Matching a target ionisation energy within films that contain oxygen

The search covers 17 films that contain oxygen for an ionisation energy of 7.5 eV, within 0.2 eV. Each candidate is run separately with r2SCAN in the unnamed code. The mean nearest-neighbour distance of every candidate is known from earlier calculations and listed below.

| candidate | crystal structure | film | mean nearest-neighbour distance (Å) |
|---|---|---|---|
| AlInCu2O4(11-20) | P-3m1 | 6.2 Å | 1.8494 |
| Sr2ScBiO6(11-20) | R-3 | 8.7 Å | 2.1059 |
| CoAs2O6(11-20) | P-31m | 4.8 Å | 1.7663 |
| Al2O3(001) | C2/m | 11.0 Å | 1.7598 |
| NaAlO2(11-20) | R-3m | 5.7 Å | 1.9257 |
| NiMoO4(110) | Cmcm | 4.7 Å | 1.8292 |
| GeO2(110) | rutile | 15.7 Å | 1.8506 |
| Cu2O(111) | Pn-3m | 9.8 Å | 1.8323 |
| Ba2ZrO4(100) | I4/mmm | 8.3 Å | 2.2245 |
| ScVO4(001) | I4_1/a | 10.6 Å | 1.7856 |
| Pb3O4(100) | Pbam | 6.8 Å | 2.2110 |
| GaBiTeO6(11-20) | P312 | 5.2 Å | 1.8914 |
| HfO2(100) | P4_2/nmc | 7.1 Å | 2.0095 |
| Y2O3(0001) | P-3m1 | 5.8 Å | 2.2774 |
| Ba2CoAg2Se2O2(100) | I4/mmm | 4.0 Å | 2.3487 |
| LaYO3(11-20) | P-3m1 | 7.5 Å | 2.2405 |
| ZrO2(100) | P2_1/c | 5.1 Å | 2.0060 |

Among films that contain oxygen, those whose mean nearest-neighbour distance is larger have mostly shown a lower ionisation energy in earlier results. The search uses this as a guide.

1. First up is GeO2(110), at 8.1 eV.
2. The result is too high. Next comes NaAlO2(11-20), whose mean nearest-neighbour distance is larger (1.9257 Å). It gives 5.9 eV.
3. A straight line through the last two results puts the target at a mean nearest-neighbour distance of about 1.8711 Å. Of those left, GaBiTeO6(11-20) comes nearest (1.8914 Å) and gives 7.5 eV.

This crystal is the one the search was looking for.